Searching crystals of space group P31m for a crystal with a chosen band gap

One of 10 crystals of space group P31m is wanted with a band gap of 1.896 eV, within 0.080 eV. Candidates are calculated one at a time with PBE, using SIESTA. The table below lists the mean atomic mass of each candidate, which is already known.

| candidate | mean atomic mass (u) |
|---|---|
| Al6As5P | 47 |
| Al6Sb3As2P | 59 |
| Ga6Sb3As2P | 80 |
| In6Sb3As2P | 103 |
| AlB5N6 | 14 |
| B6P5N | 19 |
| NbAlN | 45 |
| Ca6As3BrCl2 | 51 |
| Zn5CdS6 | 53 |
| Mg3Si2GeN6 | 24 |

Past results for crystals of space group P31m suggest that a higher mean atomic mass mostly comes with a smaller band gap. The search leans on that tendency when picking candidates.

First in line is In6Sb3As2P, with a calculated band gap of 0.000 eV.

The result falls short, which calls for a crystal with a lower mean atomic mass. The choice falls on Ga6Sb3As2P, at 80 u, and the calculation gives 0.000 eV.

Since the value is below the target, the search moves to a crystal with a lower mean atomic mass, namely Al6As5P (47 u), which gives 1.850 eV.

This result is close enough to the target of 1.896 eV, which makes this crystal the one sought.